**Selecting from crystals that contain mercury by heat capacity at 300 K**

Of 10 crystals that contain mercury, the aim was to identify one with a heat capacity at 300 K of 24.62 J/(K·mol of atoms), to within 0.05 J/(K·mol of atoms). The heat capacity at 300 K was obtained with PET-OMAD-S in UPET, candidate by candidate.

Before the search, the mean nearest-neighbour distance of every candidate was available from earlier work, and these values were tabulated as follows.

```
candidate,mean nearest-neighbour distance (Å)
Cu2HgSiSe4 (I-42m),2.375
NiCu2Hg (P4/mmm),2.624
ZnHgSe2 (R3m),2.495
ZnHgS2 (R3m),2.373
Cd3HgS4 (P-43m),2.526
HgAl2Se4 (I-4),2.441
ZnCd2HgS4 (P-4m2),2.456
K2HgO2 (I4/mmm),2.226
MgHgS2 (P3m1),2.475
Al2HgS4 (I-4),2.302
```

Previous results for crystals that contain mercury indicated that the mean nearest-neighbour distance and the heat capacity at 300 K mostly rose together, with a larger mean nearest-neighbour distance usually meaning a higher heat capacity at 300 K. This informed the selection. For the first candidate, Al2HgS4, the calculation gave a heat capacity at 300 K of 21.82 J/(K·mol of atoms). The value fell short of the target, and NiCu2Hg, whose mean nearest-neighbour distance of 2.624 Å was larger, was calculated next. It gave 24.65 J/(K·mol of atoms). This was the crystal that had been sought, and the search ended there.